Setting the biaxial strain in the plane normal to [001] to get the target volume per atom for GeSe (GeS type)

The question was what biaxial strain in the plane normal to [001] brings the volume per atom of GeSe (GeS type) to 22.68 Å³, give or take 0.10 Å³. I searched for the answer with PBEsol in the unnamed plane-wave code. The settings available to me are -2.51, -0.8, 0 and +3.38 %, and nothing in between.

The first calculation was at -0.8 %. It came out at 20.68 Å³. The last result was too low, and since stretching a crystal usually gives it more volume, +3.38 % was the sensible next setting. That run gave 22.69 Å³. This is close enough to 22.68 Å³, and the search ended with that run.